Here we look for a crystal among 12 crystals that contain hydrogen with a mean nearest-neighbour distance of 2.35 Å, within 0.05 Å, calculating the mean nearest-neighbour distance with PET-MAD-S 1.6 in UPET candidate by candidate.

Below is the mean atomic mass of each candidate, known beforehand.

| candidate | structure | mean atomic mass (u) |
|---|---|---|
| ZrH | P4_2/mmc | 46.1 |
| NaHO | P2_1/m | 13.3 |
| YGaH2S2 | Pmm2 | 37.5 |
| BaHI | P4/nmm | 88.4 |
| Cs3HBr2 | P-6m2 | 93.3 |
| LiCuHBr | P3m1 | 37.8 |
| CaH2 | rutile | 14.0 |
| HgHF | half-Heusler | 73.5 |
| YGaAg2H8 | I-4 | 31.9 |
| Mg4H7F | Amm2 | 10.3 |
| MgHF | half-Heusler | 14.8 |
| VCrH | Cm | 34.6 |

Among crystals that contain hydrogen, a higher mean atomic mass has mostly gone with a larger mean nearest-neighbour distance in earlier results. That is a useful guide for picking the next candidate. The first crystal calculated is Mg4H7F. Its mean nearest-neighbour distance is 1.93 Å. That is too low, so the next candidate has a higher mean atomic mass: YGaAg2H8, with 31.9 u. It gives 1.82 Å. This does not follow the rule of thumb: YGaAg2H8 moves away from the target. Other factors besides the mean atomic mass play a part, so more candidates are tried. Since the result is below the target, a crystal with a higher mean atomic mass comes next. ZrH, at 46.1 u, gives 2.05 Å. The last two results, joined by a straight line, suggest a mean atomic mass of about 64.6 u. Next is therefore HgHF, at 73.5 u, the nearest remaining candidate, giving 2.35 Å. With 2.35 Å, HgHF meets the target of 2.35 Å, after four runs.